Let us find the thickness of a film with (10-10) faces at which Ti (P6/mmm) reaches a work function of 3.693 eV, to within 0.006 eV. We try settings one at a time, calculating each with CP2K at the rev-vdW-DF2 level. The atomic positions and cell shapes were taken from a relaxation with PBE. Only the settings 6.6, 10.6, 14.5 and 18.5 Å are open to us, so we work with these.

We start at 14.5 Å. The result is 3.580 eV. The value is below the target, but a single run does not show the direction. A second run at 18.5 Å gives 3.576 eV. The direction was wrong, so the next setting is 6.6 Å, on the other side. The result is 3.690 eV. This is within the tolerance, so the search ends here.